## Matching a wanted ionisation energy across films with (11-20) faces

The task: find one of 10 films with (11-20) faces whose ionisation energy is 4.88 eV, within 0.10 eV. We calculate candidates one by one with PBEsol in CP2K. Earlier calculations give the band gap of each candidate. The table lists them.

```
candidate              crystal structure                    film  band gap (eV)
SrTa2O6(11-20)                     P-31m                  10.6 Å           4.32
In2SbAs(11-20)                      P3m1                   8.9 Å           0.96
AlAgTe2(11-20)                      P3m1                   4.4 Å           2.22
Si(11-20)                       P6_3/mmc         7.6 Å, H-capped           1.82
Rb3Sr3C3S2O7F3(11-20)                  –   8 Å, S at the surface           3.16
Ge5Sn(11-20)                        P3m1         6.2 Å, H-capped           1.03
YSc2Cu3O6(11-20)                       –  10 Å, Y at the surface           1.98
LiNbO3(11-20)                        R3c                   7.7 Å           2.67
GeTe(11-20)                          R3m                   8.3 Å           0.65
ZnCdO2(11-20)                       P3m1                   5.1 Å           1.13
```

Among films with (11-20) faces, a larger band gap mostly goes with a higher ionisation energy, as earlier results show. This guides our next pick.

The first candidate is GeTe(11-20). Its ionisation energy comes out as 4.72 eV.

Below the target. Next comes In2SbAs(11-20), with a larger band gap of 0.96 eV. It gives 4.90 eV.

So this crystal is the one we want. The search ends.